We want to find the biaxial strain in the (0001) plane at which the volume per atom of Al3P2N (P3m1) reaches 17.185 Å³, within 0.070 Å³. To answer this, we run calculations with LDA in CP2K. We can only run the calculations at -3, -1.5, 0, +1.5 and +3 %.

The search starts at -3 %, where the result is 15.697 Å³. The current value is too low, and stretching a crystal usually gives it more volume. The next setting is therefore 0 %. It returns 16.438 Å³.

We fit a straight line to the last two runs and find the target at roughly +3.0 %. Running at +3 %, the nearest available setting, gives 17.196 Å³. The search stops here, with three runs in total, because this value matches 17.185 Å³ closely enough.